The aim was to find the biaxial strain in the (0001) plane at which the volume per atom of Ga8TeSe7 (P3m1) reached 24.613 Å³ within 0.040 Å³. This was determined from PET-OMat-S+D3(BJ) calculations in UPET 0.3.1. The grid of settings comprised -2.4, -1.6, -0.8 and 0 % only.

The first run, at 0 %, gave 25.200 Å³. The run so far had given a value that was too high. The next setting, -1.6 %, was taken on the side indicated because stretching a crystal usually gives it more volume. It yielded 24.611 Å³. With 24.611 Å³ at -1.6 %, the target was reached after two runs.